The task is to find the biaxial strain in the (0001) plane giving CaZrO3 (P3m1) a strain normal to the plane of 1.03 %, to within 0.20 %. Runs are done with LDA in VASP. Only the settings -2, -1, +1 and +2 % are available for runs.

The first run, at -2 %, gives 2.23 %. It is known that a crystal that is stretched in a plane usually gets thinner across it. With the value too high, the next setting is +1 %, and it gives -1.16 %. A straight line through the last two results meets the target at about -0.9 %, so we run at the nearest available setting, -1 %, and get 1.12 %. This is within tolerance of the target, so the search ends.